Which of 16 silicon vacancies has a defect formation energy of 1.322 eV, within 0.300 eV? I calculate the defect formation energy one candidate at a time with MACE-MPA-0 in MACE. I start from the outward shifts of the neighbours of the candidates, which earlier calculations provide:

\begin{tabular}{lrrr}
\hline
candidate & crystal structure & defect & mean outward shift of neighbours (Å) \\
\hline
Si2Ge3Sn & P3m1 & Si vacancy (site 2 of 2), cell of 23 atoms & -0.238 \\
Si4Ge3 & R3m & Si vacancy (site 6 of 8), cell of 41 atoms & -0.531 \\
Si4GeC & P3m1 & Si vacancy (site 2 of 4), cell of 23 atoms & 0.138 \\
Ge2SiN4 & R3m & Si vacancy (4-fold site), cell of 27 atoms & 0.152 \\
Si13Ge3 & Pm & Si vacancy (site 10 of 13), cell of 31 atoms & -0.230 \\
Si3Sn2 & R3m & Si vacancy (site 2 of 6), cell of 29 atoms & -0.380 \\
Si2Ge2Sn & Cm & Si vacancy (next to 3 Ge and 1 Si), cell of 29 atoms & -0.584 \\
ZnHgSiSe4 & I-4 & Si vacancy, cell of 34 atoms & -0.492 \\
Si3Ge2 & R-3m & Si vacancy (site 2 of 3), cell of 29 atoms & -0.540 \\
Lu2Si2O7 & C2/m & Si vacancy, cell of 32 atoms & 0.104 \\
Si5GeN8 & I-4 & Si vacancy (site 2 of 2), cell of 27 atoms & 0.193 \\
Hf2Ni2Si3 & Cmcm & Si vacancy (6-fold site), cell of 27 atoms & -0.005 \\
ZrTiSi4 & F222 & Si vacancy (next to 9 Si, 2 Ti and 3 Zr), cell of 35 atoms & -0.013 \\
WMoSi4 & Cmmm & Si vacancy (next to 3 Mo, 5 Si and 2 W), cell of 35 atoms & -0.006 \\
Si9Ge3N16 & P1 & Si vacancy (site 8 of 9), cell of 27 atoms & 0.396 \\
Si4Ge & C2/m & Si vacancy (site 2 of 4), cell of 29 atoms & -0.287 \\
\hline
\end{tabular}

Earlier results for silicon vacancies show that those with a larger outward shift of the neighbours mostly have a higher defect formation energy. I use this to guide the choice.

The search begins with the Si vacancy in Hf2Ni2Si3, with a defect formation energy of 3.105 eV. Too high. I pick the Si vacancy in Si13Ge3, with a smaller outward shift of the neighbours of -0.230 Å, and get 2.644 eV. Above the target, so the next candidate should have a smaller outward shift of the neighbours. The Si vacancy in Si4Ge, at -0.287 Å, gives 2.273 eV. That is too high, so I turn to a crystal with a smaller outward shift of the neighbours: the Si vacancy in Si3Sn2, at -0.380 Å. It gives 1.086 eV. It matches the target of 1.322 eV, and I stop after four runs.